We ask at which share of Te replaced by Se the volume per atom of CdCu2SiTe4 (Aem2) reaches 22.93 Å³, within 0.30 Å³, and answer this with PET-MAD-S 1.6 calculations in UPET 0.3.1. Runs are available at 0, 12.5, 62.5, 87.5 and 100 % and at no other settings.

A first run at 62.5 % returns 24.89 Å³. Since the result is too high and one run alone does not show the direction, a second run followed at 0 %. It yields 28.34 Å³. The linear estimate based on the last two runs is about 98 %. Running at 100 %, the nearest setting on offer, gives 22.85 Å³. The result falls within the tolerance, so this setting is the one we keep.